The question is which thickness of a hydrogen-capped film with (0001) faces brings the electron affinity of C (P6_3/mmc) to 0.790 eV, within 0.008 eV. Calculations with PBEsol in GPAW 26.7.0 answer it. The set of possible settings is limited to 6.2, 8.3, 10.4 and 12.5 Å.

The first run, at 12.5 Å, gives 0.767 eV.

The first setting lay at the edge of the range. The resulting value was too low. The search could only continue in one direction. It continued with 10.4 Å. The value there is 0.794 eV.

This matches the target within the tolerance. The search ends here.